Biaxial strain in the (0001) plane as a means to set the density of LaGa2Pt3 (P6/mmm)

r2SCAN calculations with VASP locate the biaxial strain in the (0001) plane giving LaGa2Pt3 (P6/mmm) a density of 12.582 g/cm³ (tolerance 0.020 g/cm³). The accessible settings are restricted to 0, +1, +2 and +3 %.

The first run, at 0 %, gives 13.059 g/cm³.

With the value too high, the next step follows from physics: stretching a crystal usually lowers its density. Hence +2 %, giving 12.733 g/cm³.

A straight line through the last two runs reaches the target at about +2.9 %. The nearest available setting, +3 %, gives 12.573 g/cm³.

This meets the target of 12.582 g/cm³ within tolerance, ending the search after three runs.